Selecting from crystals that contain potassium by band gap

Problem: find one of 12 crystals that contain potassium with a band gap of 1.563 eV, allowing 0.200 eV. Calculations use LDA in FLEUR, one candidate at a time. All structures had been relaxed with PBEsol before these calculations were made.

The candidates and their known mean atomic masses:

| candidate | structure | mean atomic mass (u) |
|---|---|---|
| K3NaF4 | Pm-3m | 27 |
| Rb2KF3 | C2/c | 45 |
| K3LiF4 | Pm-3m | 25 |
| K3BaSe2Br | P4/mmm | 70 |
| K3BaSe2Cl | P4/mmm | 64 |
| KGaHg2 | F-43m | 128 |
| K2TaNbO6 | P4/mmm | 45 |
| KIn9Co2 | P6/mmm | 99 |
| K4ClF3 | Pm-3m | 31 |
| K3BaSe2I | P4/mmm | 77 |
| KGa2In2 | I4/mmm | 82 |
| KLaZrNbO6 | F-43m | 46 |

For crystals that contain potassium, earlier results indicate that the band gap is mostly smaller where the mean atomic mass is higher. The choice of candidates follows this trend.

1. The first run concerns KGa2In2 and gives 0.000 eV.
2. The result falls short of the target. We therefore choose K3BaSe2Cl, whose mean atomic mass is lower (64 u), and obtain 0.852 eV.
3. A linear estimate based on the last two runs points to a mean atomic mass of about 49 u. KLaZrNbO6, at 46 u, is the nearest remaining choice and gives 0.000 eV.
4. This departs from the rule of thumb, since the result for KLaZrNbO6 moved away from the target. The mean atomic mass is not all that counts. The search continues. Since the value was below the target, K3NaF4 was tried next, with a lower mean atomic mass of 27 u. The result was 5.505 eV.
5. This result is too high. A crystal with a higher mean atomic mass is tried next. That is K2TaNbO6, with a mean atomic mass of 45 u. It gives 1.555 eV.

Since this agrees with the target 1.563 eV, the crystal sought has been found.